At which biaxial strain in the (010) plane does the mean nearest-neighbour distance of Cd3TeO6 (P2_1/c) come to 2.036 Å, within 0.001 Å? We answer this with PBEsol calculations in VASP 6.6.1. Calculations are available only at -3, -1.5, 0, +1.5 and +3 %.

The calculation at 0 %, the starting point, gives 2.033 Å.
It is known that stretching a crystal usually moves its atoms apart. As the result was too low, the search moved to +3 % and obtained 2.036 Å.
The result meets the target of 2.036 Å within the tolerance, ending the search after two runs.